The density of HfSe3 (P2_1/m) is to be brought to 5.520 g/cm³, within 0.080 g/cm³, by varying the share of Hf replaced by Zr. Each run is an rVV10 calculation in the unnamed code. Runs are possible only at the following settings: 0, 25, 50, 75 and 100 %.

The first run, at 25 %, gives 6.666 g/cm³. Since the value is too high and the direction is not yet known, the next run is at 0 %. It gives 7.063 g/cm³. A straight line through the last two runs reaches the target at about 97 %. The nearest available setting is 100 %, which gives 5.495 g/cm³. This lies within the tolerance of the target, so no further run is needed. Total: three runs.